For Ga2In3P5 (I-4m2), we search for the strain along [100] under uniaxial stress that brings the transverse strain to 0.566 %. A result within 0.060 % counts as a match. The method is PBE, and the program is VASP. The runs are limited to -2.4, -1.2, +1.2 and +2.4 %.

We begin with a run at +1.2 %. It gives −0.295 %. It is known that a crystal that is stretched in one direction usually shrinks across it. The current value is too low, so the next setting was −1.2 %. This run gave 0.291 %. A linear estimate from the last two runs gives about −2.3 %. The closest setting we have is −2.4 %. The run there gives 0.582 %. This is within the tolerance of the target, so the search ends.